# Candidates for a given electron affinity among films that contain aluminium

The question addressed is which of 11 films that contain aluminium has an electron affinity of 4.162 eV, within 0.100 eV. The electron affinity is calculated one candidate at a time with HSE06 in VASP 6.6.1. The structures used here had been relaxed beforehand with PBEsol. Earlier calculations provide the band gap of every candidate, as shown below.

| candidate | crystal structure | film | band gap (eV) |
|---|---|---|---|
| AlGaPN(11-20) | P3m1 | 8.6 Å | 1.9 |
| Al3GaSb4(11-20) | R3m | 8.7 Å | 1.3 |
| AlSb(110) | zinc blende | 4.4 Å | 2.0 |
| Al6As5P(010) | Cm | 12.0 Å | 1.7 |
| ScAlInN3(001) | – | 10 Å, Al at the surface | 1.0 |
| Al6SbAsP4(100) | – | 8 Å, Sb at the surface | 1.9 |
| YAl2N3(110) | Cmc2_1 | 5.0 Å | 2.5 |
| Al5As4P(100) | I-4m2 | 6.0 Å | 0.9 |
| Al4C3(11-20) | R-3m | 6.7 Å | 2.2 |
| AlAgSeS(010) | Cc | 4.1 Å | 3.6 |
| Sc2Al3GaN6(10-10) | – | 9 Å, Sc at the surface | 2.9 |

Among films that contain aluminium, a larger band gap has mostly been found together with a smaller electron affinity in earlier results. The choice of the next candidate is guided by this. A first calculation was made for AlSb(110), giving 3.569 eV. The value is too low. The search moves to a smaller band gap. For Al6As5P(010), with 1.7 eV, the result is 4.183 eV. This crystal is therefore taken to be the one sought, and the search is concluded after two runs.